### Finding the biaxial strain in the (110) plane that gives GeS2 (I-42d) a chosen volume per atom

This search looks for the biaxial strain in the (110) plane that gives GeS2 (I-42d) a volume per atom of 24.5 Å³, to within 0.1 Å³. Each run is an r2SCAN calculation in the unnamed code. Runs can be made at -1.2, 0, +1.2 and +2.4 % only.

At 0 %, the first result is 24.2 Å³. The result so far was too low. Since stretching a crystal usually gives it more volume, the next run used +2.4 %. It gave 24.8 Å³. A straight line through the last two runs reaches the target at about +1.2 %. The nearest available setting is +1.2 %. It gives 24.5 Å³. The value is within the tolerance of the target, so the search stopped.